Search over strain along [010] under uniaxial stress for CuAuSn2 (Pnnm): the density should come to 9.85 g/cm³ within 0.01 g/cm³. Calculations: r2SCAN, VASP. Runs are limited to -2, -1, 0, +1 and +2 %.

Initial setting -1 % gives 9.92 g/cm³. The last result is too high, and stretching a crystal usually lowers its density. The next run therefore uses 0 % and gives 9.90 g/cm³. From a linear estimate, the target lies at about +2.5 %. Running the nearest setting, +2 %: 9.85 g/cm³. That is near enough to 9.85 g/cm³, so the search ends after three runs.